Out of 12 crystals of space group P3m1 that contain carbon, one is sought whose density equals 3.331 g/cm³ within 0.300 g/cm³. The density is computed candidate by candidate with r2SCAN in GPAW 26.7.0. The mean atomic mass is already known for every candidate. The table below lists it.

| candidate | mean atomic mass (u) |
|---|---|
| V4GeSnC4 | 44 |
| MgAl2GeC | 33 |
| Si5C | 25 |
| Ta4GeSnC4 | 96 |
| Si5C3 | 22 |
| ZrWC | 96 |
| HfSi2C3 | 45 |
| Hf2WSiC4 | 77 |
| HfV2SiC4 | 45 |
| HfSiC2 | 58 |
| HfMoCN | 75 |
| HfTaC | 124 |

In crystals of space group P3m1 that contain carbon, the density has mostly increased with the mean atomic mass in earlier results. The search relies on this tendency when choosing candidates.

HfSi2C3 is calculated first. The result is 6.130 g/cm³. The target lies below this value. The next crystal should have a lower mean atomic mass, and Si5C3, at 22 u, is chosen. Its result is 2.983 g/cm³. Fitting a straight line through the last two results points to a mean atomic mass of about 25 u. Si5C is the closest candidate left, at 25 u, and gives 2.507 g/cm³. The result for Si5C moved away from the target, against the rule of thumb. The mean atomic mass is therefore not all that counts. The search goes on. Since the result is too low, a candidate with a higher mean atomic mass is chosen. MgAl2GeC has a mean atomic mass of 33 u and gives 3.500 g/cm³. This crystal is therefore the one sought, and the search ends.